The task is to find the biaxial strain in the (100) plane at which NiB (Cmcm) has a mean nearest-neighbour distance of 1.9248 Å. A deviation of 0.0040 Å is allowed. Each run uses AM05 in VASP 6.6.1. Settings in between cannot be run. The allowed settings are -3.6, -2.4, -1.2 and 0 %.

We start at −1.2 %. The result is 1.9149 Å. So far the result is too low. Since stretching a crystal usually moves its atoms apart, we move to 0 %. The result is 1.9374 Å. The target, 1.9248 Å, falls between the results for −1.2 % and 0 %. No setting lies between these two. Neither result is close enough. The best available is −1.2 %, which gives 1.9149 Å. Linear interpolation puts the target at about −0.7 %.